A worked search: Debye temperature across crystals of space group P-3m1

We have 10 crystals of space group P-3m1 and want one whose Debye temperature is 444.54 K, give or take 10.00 K. The Debye temperature is calculated with SevenNet 0.13.0 at the SevenNet-l3i5 level, one crystal at a time. From earlier calculations we already know the mean nearest-neighbour distance of each candidate:

<table>
<tr><th>candidate</th><th>mean nearest-neighbour distance (Å)</th></tr>
<tr><td>Ti7CrN8</td><td>2.13</td></tr>
<tr><td>Ba3SrMn4O12</td><td>2.13</td></tr>
<tr><td>SrCd2F6</td><td>2.38</td></tr>
<tr><td>Zr2MoN3</td><td>2.25</td></tr>
<tr><td>Hf2TaC3</td><td>2.28</td></tr>
<tr><td>CrCoTe2</td><td>2.70</td></tr>
<tr><td>Co2RuSi6</td><td>2.30</td></tr>
<tr><td>Al3Ni2Rh</td><td>2.53</td></tr>
<tr><td>Ba8S7O</td><td>3.10</td></tr>
<tr><td>Ga3Te2S</td><td>2.78</td></tr>
</table>

We can use earlier results for crystals of space group P-3m1 here: those with a larger mean nearest-neighbour distance mostly have a lower Debye temperature, so this guides the choice.

The first candidate is Co2RuSi6. Its Debye temperature comes out as 293.58 K. That falls short of the target, so we choose a candidate with a smaller mean nearest-neighbour distance, namely Ti7CrN8 at 2.13 Å. The calculation gives 799.38 K. A straight line through the last two results puts the target at a mean nearest-neighbour distance of about 2.25 Å. Of the crystals left, Zr2MoN3 comes nearest, with 2.25 Å, and it gives 447.33 K. The result is near enough to 444.54 K, and this crystal is the one we wanted.